At what biaxial strain in the (001) plane does the density of Ga2SbAs (P-4m2) reach 5.081 g/cm³, to within 0.008 g/cm³? We answer this with calculations using PET-OMat-S in UPET. The settings at which a run can be made are 0, +1, +2 and +3 %, and none besides.

The opening run is made at 0 %, and it returns 5.194 g/cm³. As the current value is too high and stretching a crystal usually lowers its density, the search moves to +1 %. This gives 5.137 g/cm³. Drawing a straight line through the two most recent results, we expect the target near +2.0 %. We therefore run at +2 %, the closest setting to hand, and obtain 5.084 g/cm³. The value is now close enough to 5.081 g/cm³, and no further runs are needed.